**Selecting from crystals that contain platinum by volume per atom**

The target is a volume per atom of 20.3 Å³, with a tolerance of 0.4 Å³. We compute candidates from 11 crystals that contain platinum one after the other, using MACE-MPA-0 in MACE 0.3.16.

The following table gives the known mean atomic mass of each candidate:

| candidate | structure | mean atomic mass (u) |
|---|---|---|
| Co3PdPt2 | P3m1 | 112.23 |
| YPtBi | half-Heusler | 164.32 |
| FeNi4Pt2 | R-3m | 97.25 |
| CoNiPtRu | Pmmm | 103.44 |
| Ti4Pt4Sn3Pb | P-43m | 127.93 |
| ZrPt | CsCl type | 143.15 |
| MnFe2CoPt8 | Pmm2 | 148.85 |
| PtRu3 | P-6m2 | 124.57 |
| PdPtSi2 | Cc | 89.42 |
| AlIn5Pt3 | P3m1 | 131.81 |
| NiPt5Si5Ge | Pm | 103.93 |

Earlier results indicate that, among crystals that contain platinum, the volume per atom is mostly larger when the mean atomic mass is higher. We let this guide the search. The search opens with AlIn5Pt3. Its volume per atom is 21.9 Å³. Too high. Next comes PtRu3, with a lower mean atomic mass of 124.57 u. We obtain 14.3 Å³. A linear estimate from the last two results places the target near a mean atomic mass of 130.29 u. We take Ti4Pt4Sn3Pb, the closest remaining candidate at 127.93 u, and obtain 20.4 Å³. That is within the tolerance, so the search has found its crystal.